## Pressure needed to reach a target lattice parameter a in TiNbC2 (P4/mmm)

The task is to find the pressure at which TiNbC2 (P4/mmm) has a lattice parameter a of 3.1209 Å, to within 0.0008 Å. The calculations use MACE-MPA-0 in MACE. Calculations are available only at the following settings: 0, 1.5, 3 and 4.5 GPa.

At 0 GPa, the starting point, the result is 3.1309 Å. Because pressure usually shortens the lattice parameters, a result that is too high tells us which side to search on. The next run uses 3 GPa and gives 3.1206 Å.

The value is within the tolerance, which completes the search after two runs. For reference, interpolating between the runs gives about 2.91 GPa as the setting for exactly 3.1209 Å.